For CdAs2 (I4_122), the lattice parameter a depends on the share of Cd replaced by Hg. Using PET-OMat-S in UPET, we search for the share of Cd replaced by Hg that gives 8.196 Å, within 0.004 Å. Consider only 0, 25, 50, 75 and 100 %, since runs at any other setting are not possible here.

Start with 0 %. The result is 8.164 Å. The first value is too low, and it was obtained at an end of the range. Only one direction is left. Setting 50 % gives 8.197 Å. The value is accepted. In total, two runs were made.